**Finding the biaxial strain in its plane at which WMoSe4 (single layer) has the desired effective electron mass**

Calculations with GFN1-xTB, run in tblite, are used to find the biaxial strain in its plane that gives WMoSe4 (single layer) an effective electron mass of 0.55 mₑ within 0.01 mₑ. Runs may be made at -1.6, -0.8, 0, +0.8 and +1.6 %. No other settings are possible.

The first run, at 0 %, gives 0.58 mₑ. The value is too high, but a single run does not indicate the direction. A second run at -1.6 % gives 0.74 mₑ. The last step led away from the target. Turning to the other side, the run at +0.8 % gives 0.55 mₑ. This value meets the tolerance, and no further runs are needed.

A summary of the runs, in the sequence in which they were made, is given below.

| strain (%) | electron mass (mₑ) |
|---|---|
| 0 | 0.58 |
| -1.6 | 0.74 |
| 0.8 | 0.55 |